At which biaxial strain in the (0001) plane does the minimum direct gap of Sn3PO4F3 (R3) reach 4.999 eV, within 0.004 eV? Calculations with HSE06@PBE in GPAW 26.7.0 answer this. The structures were relaxed with a different method, PBE, before these calculations. A run can be set up at -1, -0.5, 0, +0.5 and +1 %, but not at any other setting.

At 0 %, the first value is 5.022 eV. The value is too high. With only one run the direction is unknown, so the next run is at -1 %. It gives 4.963 eV. By a linear estimate from the last two runs, the target lies at about -0.39 %. The next run uses the nearest setting, -0.5 %, and gives 4.998 eV. This is within the tolerance. The search is complete.